**Searching crystals that contain strontium for a target formation energy**

In this example we had 16 crystals that contain strontium and wanted to find one with a formation energy of −0.6624 eV/atom, within 0.1000 eV/atom. We calculated the formation energy with MACE-MPA-0 in MACE, one candidate at a time. The following table shows the mean nearest-neighbour distance for each candidate, taken from earlier calculations.

| candidate | mean nearest-neighbour distance (Å) |
|---|---|
| BaSrZr2O6 (Amm2) | 2.2387 |
| SrSi2 (CdI2 type) | 2.6734 |
| SrCaO2 (Pnma) | 2.3757 |
| Sr2HfSnO6 (P4/mbm) | 2.1824 |
| SrIn2SbP (P6_3mc) | 2.8644 |
| SrMnSi2 (I4/mmm) | 2.6234 |
| NaSr6LiIr2O12 (R32) | 2.1794 |
| Sr3ZnO (Pm-3m) | 2.8078 |
| SrPd2As2 (I4/mmm) | 2.7329 |
| Sr2LaTiO6 (Fm-3m) | 2.2045 |
| SrMgPt6O8 (Pm-3) | 2.1319 |
| Sr2TiSnO6 (P4/mmm) | 2.1516 |
| SrSc4PbO8 (Amm2) | 2.1628 |
| K5Sr2As3 (I4/mmm) | 3.3642 |
| Sr4Bi2PN (Amm2) | 2.8723 |
| SrZrCO (P3m1) | 2.1852 |

Among crystals that contain strontium, a larger mean nearest-neighbour distance had mostly gone together with a higher formation energy in earlier results. This pattern helped us decide which candidate to try.

Our first calculation was for Sr2LaTiO6, which gave −2.9279 eV/atom. We were below the target. Following the rule of thumb, we tried Sr4Bi2PN, whose mean nearest-neighbour distance of 2.8723 Å is larger. The result was −0.7072 eV/atom. The value lay within the tolerance, so this crystal was the one, and the search was complete after two runs.